At which share of Ti replaced by Nb does the Drude plasma energy of TiC (rock salt) reach 6.2 eV, to within 0.2 eV? Calculations with PBEsol in VASP can answer that. Runs are possible at 0, 33.3, 66.7 and 100 %, and at no other settings.

The first run, at 100 %, gives 7.6 eV.

With the first run at a limit of the range and its value too high, the remaining candidates all lie on one side. Trying 66.7 % next gives 6.1 eV. This lands close enough to the target of 6.2 eV, and the search stops there.